Our task is to locate the biaxial strain in the (110) plane that brings the volume per atom of SiC (zinc blende) to 10.42 Å³, within 0.01 Å³, by means of r2SCAN calculations in VASP. The search is restricted to the settings at which runs can be performed, namely 0, +0.5, +1 and +1.5 %.

The first run, at 0 %, gives 10.33 Å³. Because stretching a crystal usually gives it more volume, a result that is too low tells us on which side of the current setting to look. The next run uses +0.5 % and yields 10.42 Å³. This value is close enough to 10.42 Å³, and the search is complete after two runs.